# Which biaxial strain in the (110) plane puts the maximum zone-centre phonon frequency without LO shift of TiNiSi (half-Heusler) where we want it

To find the biaxial strain in the (110) plane that brings the maximum zone-centre phonon frequency without LO shift of TiNiSi (half-Heusler) to 401.72 cm⁻¹ (within 3.00 cm⁻¹), I ran a series of PET-MAD-S 1.6 calculations with UPET. For this one, runs can be done at -3.6, -2.4, -1.2 and 0 % and nowhere in between.

Starting at 0 %, the run gives 358.56 cm⁻¹. The first run already used the setting at the end of the range, and the value came out too low. That leaves only the settings on one side to try, so the next run was -1.2 %. It gave 376.57 cm⁻¹.

The linear estimate through the last two runs is about -2.9 %. Running the nearest setting, -2.4 %, gives 393.55 cm⁻¹. We moved toward the target but didn't reach it, so I continued to -3.6 %, which gives 410.75 cm⁻¹. No setting hits the target. The neighbouring settings -3.6 % and -2.4 % give results on either side of 401.72 cm⁻¹, but neither is within the tolerance. The closer one is -2.4 %, with 393.55 cm⁻¹. A straight line between the two results reaches 401.72 cm⁻¹ at about -3.0 %.